Selecting among bismuth-doped crystals by change in volume per atom

The question here is which of 9 bismuth-doped crystals has a change in volume per atom of 3.45 %, within 0.20 %, with the change in volume per atom calculated for one candidate at a time at the r2SCAN level in VASP. For each of the candidates, the distance to the site's neighbours has already been calculated in earlier work, and these values are collected in the table below.

\begin{tabular}{lrrr}
\hline
candidate & crystal structure & defect & mean distance to neighbours (Å) \\
\hline
Pb7Se2S5 & P-1 & Bi-doped, cell of 28 atoms & 2.909 \\
PbSnS2 & P4/mmm & Bi-doped, cell of 32 atoms & 2.879 \\
ZrGe3O8 & Immm & Bi-doped, cell of 24 atoms & 2.156 \\
Rh3Sn2S2 & R-3m & Bi-doped, cell of 28 atoms & 2.656 \\
Si4GeC & P3m1 & Bi-doped, cell of 24 atoms & 2.327 \\
CdHg2Te3 & P3m1 & Bi-doped, cell of 24 atoms & 2.846 \\
SiS2 & P2\_1/c & Bi-doped, cell of 36 atoms & 2.613 \\
InP & rock salt & Bi-doped, cell of 32 atoms & 2.818 \\
SiGe7 & P3m1 & Bi-doped, cell of 32 atoms & 2.704 \\
\hline
\end{tabular}

Among bismuth-doped crystals, earlier results indicate that a larger distance to the site's neighbours mostly goes together with a smaller change in volume per atom, which served as a guide in selecting the next candidate.

Calculated first, Bi-doped ZrGe3O8 has a change in volume per atom of 6.73 %. Because the last value is too high, Bi-doped SiS2 is chosen next for its larger distance to the site's neighbours of 2.613 Å, yielding 3.90 %. On a linear estimate from the two latest results, the target corresponds to a distance to the site's neighbours of roughly 2.686 Å, so Bi-doped SiGe7 (2.704 Å), the closest of those left, is calculated next and yields 3.50 %. As this result meets the target within the tolerance, this crystal is the one being looked for, and the search was complete after three runs.